To find out which biaxial strain in the (0001) plane brought the band gap of GaTlSeS (P3m1) to 0.24 eV (within 0.01 eV), I did a series of calculations in VASP with r2SCAN+rVV10. I used structures that had been relaxed beforehand with PBE+D3(BJ). Runs were possible at 0, +0.75, +1.5 and +2.25 % and at no other settings.

At 0 %, the first result was 0.41 eV.

The result from the first run, made at an end setting, was too high. Because no setting existed past that end, the search could only continue in one direction, and +1.5 % gave 0.24 eV.

Since that was close enough to 0.24 eV, no further runs were needed.